The task is to find, among 11 films with (110) faces, one whose ionisation energy is 5.3 eV to within 0.1 eV. Each candidate is calculated in turn with PW91 in GPAW 26.7.0. Before these calculations, the structures had been relaxed with PBEsol, which is not the method used for the values here.

Before starting, it helps to look at what is already known. The band gap of each candidate has been calculated before and is given below.

\begin{tabular}{lrrr}
\hline
candidate & crystal structure & film & band gap (eV) \\
\hline
InP(110) & – & 8 Å, P at the surface & 1.29 \\
BiVO4(110) & I4\_1/amd & 7.7 Å & 2.11 \\
In2AsP(110) & – & 8 Å, As at the surface & 1.11 \\
In2PN(110) & – & 8 Å, N at the surface & 0.21 \\
BeTe(110) & – & 12 Å, Te at the surface & 1.68 \\
ScAlGaN3(110) & I4mm & 8.6 Å & 1.57 \\
HfTiO4(110) & I4\_1md & 7.1 Å & 2.46 \\
BaTe(110) & – & 10 Å, Ba at the surface & 1.52 \\
CdS(110) & zinc blende & 10.4 Å & 1.58 \\
TaGaO4(110) & I4\_1/amd & 9.1 Å & 3.44 \\
InAlSb2(110) & I-42d & 9.0 Å & 0.80 \\
\hline
\end{tabular}

Earlier results for films with (110) faces show that those with a larger band gap mostly have a higher ionisation energy. We use this to guide the choice.

For InAlSb2(110), our first candidate, the calculation gives 4.8 eV.

That is too low, so we turn to a crystal with a larger band gap: In2AsP(110), with 1.11 eV. It gives 4.9 eV.

Fitting a straight line through the last two points, we aim for a band gap of about 2.35 eV. That leads us to HfTiO4(110) (2.46 eV), which gives 7.7 eV.

The linear estimate gives a band gap of about 1.30 eV. The nearest candidate left is InP(110), whose band gap is 1.29 eV, and its result is 5.3 eV.

So this crystal fits the target within the tolerance, and we stop here.